# Which of the crystals of three elements has the wanted minimum direct gap?

Which of 11 crystals of three elements has a minimum direct gap of 2.788 eV, to within 0.200 eV? We calculate the minimum direct gap for one candidate at a time, using revPBE+D3(BJ) in CP2K 2026.2. Before these calculations, the structures were relaxed with PBEsol, a different method. The mean atomic mass is already known for every candidate and is listed in the table below.

| candidate | structure | mean atomic mass (u) |
|---|---|---|
| Al4Sb3As | P-43m | 69 |
| RbBSe3 | P2_1/c | 67 |
| SrGa2As2 | P2_1/c | 75 |
| GaSb4N5 | R3m | 63 |
| Si3Ge3N8 | R3 | 30 |
| GeSnO4 | Pmn2_1 | 43 |
| SiGeO4 | Pmn2_1 | 27 |
| MgSnO3 | R-3 | 38 |
| Si2GeO6 | C2 | 25 |
| BPO4 | P3_121 | 18 |
| GaAlP2 | Pmc2_1 | 40 |

Earlier results for crystals of three elements show that mean atomic mass and minimum direct gap mostly move in opposite directions, so that a higher mean atomic mass tends to go with a smaller value of minimum direct gap. We use this to guide the choice among the candidates. Beginning with GeSnO4, we find 1.005 eV. This is too low, so we turn to a crystal with a lower mean atomic mass: Si2GeO6, whose mean atomic mass is 25 u. It gives 4.775 eV. The value lies above the target, so the next candidate should have a higher mean atomic mass. We take GaAlP2, with 40 u, and obtain 1.721 eV. If the last two results are joined by a straight line, the target falls at a mean atomic mass of about 35 u. The remaining candidate closest to this is MgSnO3, with 38 u, and we find 2.964 eV. This is the crystal we were looking for, and it took four runs to find it.